Reaching a set density in Na6BiP (P-6m2) by adjusting the biaxial strain in the (0001) plane

For Na6BiP (P-6m2), the biaxial strain in the (0001) plane is varied until the density reaches 2.88 g/cm³ within 0.01 g/cm³. Each run is a PBEsol calculation in GPAW. The data set covers 0, +0.75, +1.5 and +2.25 % and no intermediate settings.

First, at 0 %: 2.92 g/cm³. So far the result is too high, and stretching a crystal usually lowers its density. This points to +1.5 % as the next setting. It gives 2.84 g/cm³. The last two runs, joined by a straight line, point to about +0.75 %. The nearest setting available is +0.75 %, and it gives 2.88 g/cm³. Since this lies within the tolerance of the target, no further runs are needed.